Calculations with PBEsol in GPAW are used to find at which biaxial strain in its plane the electron affinity of CdCl2 (single layer) comes to 4.03 eV, within 0.01 eV. Runs could be performed at -1, 0, +1 and +2 % and at no other settings.

Starting at −1 %, the value obtained is 3.84 eV. With the first run placed at the extreme end of the range and its result too low, the search could only move in one direction. 0 % was therefore tried next, giving 3.90 eV. By a linear estimate from the last two runs, the target lies at about +2.2 %. At +2 %, the nearest setting available, the value is 4.03 eV. Since this is within the tolerance of the target value, the search was complete after three runs.